The density of GaP (zinc blende) is to reach 5.15 g/cm³, within 0.07 g/cm³, by choice of the share of P replaced by Sb. Runs use MACE-MPA-0 in MACE. Runs are possible only at the following settings: 0, 25, 50, 75 and 100 %.

Starting at 100 % gives 5.33 g/cm³. Run one, at the limit of the range, gave too high a value, which leaves the settings on one side. Of these, 50 % is next and yields 4.86 g/cm³. The last two runs, joined by a straight line, put the target at about 81 %. The run at 75 %, nearest available, gives 5.14 g/cm³. This is within the tolerance. The search is complete after three runs.